## Search among crystals that contain scandium for a target band gap

Calculations with r2SCAN in VASP 6.6.1 are made for one candidate after another, to find which of 13 crystals that contain scandium has a band gap of 3.3 eV within 0.1 eV.

The table below lists the volume per atom for each candidate, taken from earlier calculations.

| candidate | volume per atom (Å³) |
|---|---|
| Y2Sc5InN8 (Pm) | 12.423 |
| ScAl2BiO6 (R3) | 10.382 |
| Sc2CdTe4 (I-4) | 37.468 |
| Sc2AlGa2N5 (C2/m) | 10.094 |
| Sc2AlGa2N5 (R3m) | 10.008 |
| ScB3N4 (P-43m) | 7.832 |
| Sc3InN4 (Pmm2) | 13.811 |
| KScAg4O4 (I-4m2) | 15.476 |
| Sc2TaNbRu4Si4 (Pm) | 15.248 |
| ScAu2BiO4 (P-3m1) | 15.966 |
| YSc2InN4 (C2/m) | 12.577 |
| ScIn2BN4 (P3m1) | 13.123 |
| YScGa2N4 (Cm) | 11.623 |

Within crystals that contain scandium, earlier data show that crystals with a larger volume per atom mostly have a smaller band gap. This is used to direct the search.

First, Sc2AlGa2N5 (C2/m) is calculated, giving 1.7 eV.

This is too low, so a crystal with a smaller volume per atom is taken next: ScB3N4, whose volume per atom is 7.832 Å³. It gives 3.3 eV.

This crystal fulfils the requirement. No further candidates are examined.